## A chosen change in volume per atom sought among point defects in crystals that contain selenium

A crystal with a change in volume per atom of -3.76 %, within 0.20 %, was sought among 16 point defects in crystals that contain selenium. The change in volume per atom was calculated for one candidate after another with r2SCAN+rVV10 in VASP 6.6.1. The distance to the site's neighbours of each candidate is known from earlier calculations and is listed below.

<table>
<tr><th>candidate</th><th>crystal structure</th><th>defect</th><th>mean distance to neighbours (Å)</th></tr>
<tr><td>Se</td><td>P3_121</td><td>11.1% Cu</td><td>2.409</td></tr>
<tr><td>Ga2TeSe</td><td>P-6m2</td><td>Bi-doped, cell of 32 atoms</td><td>2.742</td></tr>
<tr><td>Pt2Se3S</td><td>P3m1</td><td>Fe-doped, cell of 24 atoms</td><td>2.384</td></tr>
<tr><td>Ge4Se3S</td><td>Pm</td><td>12.5% Ga</td><td>2.504</td></tr>
<tr><td>HfSe2</td><td>CdI2 type</td><td>Mo-doped, cell of 27 atoms</td><td>2.625</td></tr>
<tr><td>NbMoSe2S2</td><td>P-6m2</td><td>Cr-doped, cell of 24 atoms</td><td>2.456</td></tr>
<tr><td>GeSb2Te3Se</td><td>Pm</td><td>I-doped, cell of 28 atoms</td><td>3.037</td></tr>
<tr><td>Cd2TeSe</td><td>P4/nmm</td><td>6.25% Ga</td><td>2.924</td></tr>
<tr><td>GeBi2Se4</td><td>R3m</td><td>Li-doped, cell of 28 atoms</td><td>2.585</td></tr>
<tr><td>Ge8Se7S</td><td>Pm</td><td>I-doped, cell of 32 atoms</td><td>2.998</td></tr>
<tr><td>WSnSe4</td><td>P-6m2</td><td>Ta-doped, cell of 24 atoms</td><td>2.620</td></tr>
<tr><td>NbMoTe2Se2</td><td>P-6m2</td><td>Sb-doped, cell of 24 atoms</td><td>2.778</td></tr>
<tr><td>InSe</td><td>P6_3/mmc</td><td>6.25% Re</td><td>2.789</td></tr>
<tr><td>SnSb4Se7</td><td>P-3m1</td><td>Br-doped, cell of 48 atoms</td><td>3.108</td></tr>
<tr><td>ZrSnSe2S2</td><td>P2/m</td><td>25% P</td><td>2.600</td></tr>
<tr><td>Ge2Sb4Te7Se</td><td>Pm</td><td>Br-doped, cell of 28 atoms</td><td>3.049</td></tr>
</table>

The candidates were chosen with the help of earlier results for point defects in crystals that contain selenium, in which a larger distance to the site's neighbours mostly goes together with a larger change in volume per atom. For Li-doped GeBi2Se4, the first candidate, the change in volume per atom came out as -0.32 %. Too high a result was obtained, and the next candidate, Fe-doped Pt2Se3S, was picked for its smaller distance to the site's neighbours of 2.384 Å. Its result is -3.57 %. The target of -3.76 % is met within the tolerance, so this crystal is the one that was sought.